### Target electron affinity of TiS2 (single layer): determination of the share of S replaced by Se

Calculations with PBE in GPAW determine the share of S replaced by Se at which the electron affinity of TiS2 (single layer) comes to 6.02 eV, within 0.02 eV. Settings other than 0, 25, 50, 75 and 100 % are not available.

Starting at 50 % gives 5.74 eV. The result falls short of the target, and one run cannot show the way, so a run at 25 % follows. It yields 5.83 eV. Moving further in the same direction, a run at 0 % gives 6.03 eV. The target 6.02 eV is met within the tolerance, which ends the search after three runs.